The question is at which share of As replaced by P the lattice parameter c of BePbAs2 (R3m) reaches 19.22 Å, within 0.04 Å. I answered it with PBEsol calculations in the unnamed plane-wave code. Keep in mind that I can only compute at 0, 25, 50, 75 and 100 %.

I started at 75 % and got 19.54 Å.
The value is above the target, and with a single point I can't tell the direction, so I tried 25 % next, which gives 19.93 Å.
The change moved away from the target, so the next run was at 100 %, in the other direction, which gives 19.21 Å.
That meets the target within the tolerance, after three runs.